Calculations with PBE, run in Quantum ESPRESSO, can tell us at which biaxial strain in the (0001) plane the band gap of KZnP (P6_3/mmc) comes to 0.856 eV, within a tolerance of 0.004 eV. The calculations can only be carried out at a fixed set of settings, namely -1, 0, +1 and +2 %.

The search opens at 0 %, with a result of 0.880 eV. That is too high, and a single run does not show which way to move, so a second run is made at +1 %. It gives 0.858 eV. With this, the target of 0.856 eV is met within the tolerance, and no further runs are needed.